### Tuning of CaC2 (I4/mmm) toward a target uniaxial stress by means of the strain along [110] under uniaxial stress

The strain along [110] under uniaxial stress at which the uniaxial stress of CaC2 (I4/mmm) reaches 1.523 GPa, within 0.300 GPa, is determined from calculations with PBEsol+D3 in SIESTA 5.4.2. Runs can be carried out at -3, -1.5, +1.5 and +3 % and at no other settings.

At -1.5 %, a value of -1.796 GPa is obtained.

It is known that more stretching needs more tensile stress. With the value so far too low, +1.5 % was therefore calculated next, giving 1.471 GPa. The result therefore agrees with the target of 1.523 GPa within the tolerance, so no further runs were made. In total, two runs were required.